For BaSn2PbO6 (Amm2), we vary the biaxial strain in the (001) plane until the density matches 7.954 g/cm³ to within 0.009 g/cm³, calculated with r2SCAN in VASP. No setting other than -1, -0.5, 0, +0.5 and +1 % can be sampled.

The first run, at 0 %, gives 8.049 g/cm³. +1 % is chosen next because the value is too high and stretching a crystal usually lowers its density. This run gives 7.952 g/cm³. The search is complete after two runs, since this value matches the target within the tolerance.